WMo3Se2S6 (Cm): locating a target mean nearest-neighbour distance as a function of pressure

For WMo3Se2S6 (Cm), the pressure yielding a mean nearest-neighbour distance of 2.405 Å to within 0.002 Å is sought. PBE+D3(BJ) calculations with VASP are used for this purpose. Calculations were restricted to 0, 1.5, 3 and 6 GPa.

An initial run at 0 GPa yields 2.421 Å. Because pressure usually brings the atoms closer together and the current value was too high, 1.5 GPa was chosen for the next run, giving 2.416 Å. The target is estimated at roughly 4.8 GPa by a straight line through the last two points. The calculation is performed at the nearest available setting, 6 GPa, giving 2.402 Å. With the target enclosed by the results at 1.5 GPa and 6 GPa, the next calculation is made at 3 GPa, between the two, and gives 2.411 Å. No setting meets the tolerance. The neighbouring settings 3 GPa and 6 GPa give results either side of the target of 2.405 Å, but neither lies close enough. The nearer is 6 GPa, with 2.402 Å, and a straight line between the two results reaches 2.405 Å at about 5.0 GPa.